The target is a density of 5.24 g/cm³ for LiV4BiO12 (P-1), within 0.03 g/cm³, and the setting to find is the pressure. The runs used CHGNet 0.3.0+D3(BJ) in the chgnet package. Settings other than 0, 2.5, 5, 7.5 and 10 GPa cannot be run.

I started at 0 GPa, which gives 4.76 g/cm³. The value so far is too low. Since pressure raises the density, the next run was 5 GPa, which gave 5.11 g/cm³. A straight line through the last two runs reaches the target at about 6.9 GPa. The nearest available setting is 7.5 GPa, which gives 5.24 g/cm³. The result is within the tolerance. The search is finished after three runs.